Among 9 crystals of four elements, the one with an effective electron mass of 0.47 mₑ, within 0.03 mₑ, is sought. The effective electron mass is calculated for one candidate at a time, with PBEsol in VASP 6.6.1.

Earlier work provides band gap for each candidate, as listed in the following table.

```
candidate           band gap (eV)
ScTa2AgO7 (P4/mmm)           1.43
SiGeSnN4 (Cm)                1.11
Li2ZnGeO4 (C2/m)             2.60
KNbWO6 (Imma)                2.83
CsZnPS4 (I-4)                2.61
Ba3HfGeO7 (I4mm)             2.48
Sc2AlGa2N5 (C2/m)            1.18
La4HfTi3O14 (R-3m)           3.00
Sc2Al2GaSb5 (Cm)             0.69
```

The choice is guided by earlier results for crystals of four elements. In these, a larger band gap mostly went with a larger effective electron mass.

The first candidate is ScTa2AgO7. Its effective electron mass comes out as 0.53 mₑ. Too high a value is found. Next comes Sc2AlGa2N5, whose band gap is smaller, at 1.18 eV. The result is 0.47 mₑ. The crystal sought has therefore been found.